Which biaxial strain in the (001) plane gives TaNb (P4/nmm) a mean nearest-neighbour distance of 2.8456 Å? The tolerance is 0.0010 Å. Runs with PBE in VASP settle this. The permitted settings are -3, -2, -1 and 0 %. Runs at other settings are not possible.

Starting at 0 % gives a value of 2.8664 Å.

The value so far is too high. It is known that stretching a crystal usually moves its atoms apart. The next setting is chosen on the side this points to. That setting is -1 %. It gives 2.8598 Å.

A straight line through the last two runs reaches the target at about -3.2 %. The nearest available setting is -3 %. It gives 2.8453 Å.

This lies within the tolerance, and the search ends.